The biaxial strain in the (100) plane at which SnSiO4 (Cmmm) has a band gap of 1.965 eV (tolerance 0.030 eV) is determined from a series of PBE calculations with the unnamed code. Calculations are available only at -1.6, -0.8, 0, +0.8 and +1.6 %.

Run 1: 0 %, result 1.831 eV. Too low, and with a single point the direction is undetermined. A second run at −1.6 % yields 2.086 eV.

By a linear estimate from the two latest runs, the target lies at about −0.84 %. The run is made at −0.8 %, the nearest possible setting, and gives 1.960 eV. This satisfies the tolerance for the target value 1.965 eV, and the search ends after three runs.